Setting the strain along [001] under uniaxial stress for a target mean nearest-neighbour distance in ScTaO4 (P2/c)

At which strain along [001] under uniaxial stress does the mean nearest-neighbour distance of ScTaO4 (P2/c) reach 1.968 Å, to within 0.001 Å? Calculations with r2SCAN in VASP 6.6.1 answer the question. The available runs cover -1.5, 0, +1.5 and +3 % and nothing in between.

The search opens at +1.5 %, where the result is 1.962 Å.

So far the result is too low, and stretching a crystal usually moves its atoms apart. That points the search toward +3 %, where the value becomes 1.967 Å. With the target reached within the tolerance, no further runs are needed. In total the search took two runs.